Searching among crystals that contain scandium for a target degree of spin polarisation near the Fermi level

Using PBEsol in GPAW 26.7.0, we calculate the degree of spin polarisation near the Fermi level of 11 crystals that contain scandium one at a time until one comes to 12.86 %, within 3.00 %. The crystal structures had been relaxed beforehand with a different method, PBE.

The candidates and their known mean atomic masses are as follows.

| candidate | structure | mean atomic mass (u) |
|---|---|---|
| RbScFeN2 | P-4m2 | 42.9 |
| ScCo2 | cubic Laves | 54.3 |
| ScFe5 | P6/mmm | 54.0 |
| Sc3V3Tl2C2 | P-4m2 | 72.0 |
| RbScCuN2 | P-4m2 | 44.4 |
| Sc2AlRuO6 | R3 | 31.4 |
| YScTi2O6 | P3m1 | 32.6 |
| ScFe2RuO6 | R3 | 35.4 |
| ScTi2AlO6 | P4/mmm | 26.4 |
| ScRuBi2O6 | R3 | 66.0 |
| ScNi5 | P6/mmm | 56.4 |

We choose with a rule drawn from earlier results for crystals that contain scandium: a higher mean atomic mass mostly means a lower degree of spin polarisation near the Fermi level. We start with YScTi2O6, whose degree of spin polarisation near the Fermi level comes out as 84.52 %. That is too high, so next we take a crystal with a higher mean atomic mass: ScRuBi2O6, whose mean atomic mass is 66.0 u. It gives 95.68 %. The result for ScRuBi2O6 runs against the guide and away from the target, which shows that the mean atomic mass alone does not settle the matter. The search continues. To bring the value down, we pick Sc3V3Tl2C2, whose mean atomic mass of 72.0 u is higher. This yields 10.05 %. So this crystal is the answer, matching 12.86 % closely enough.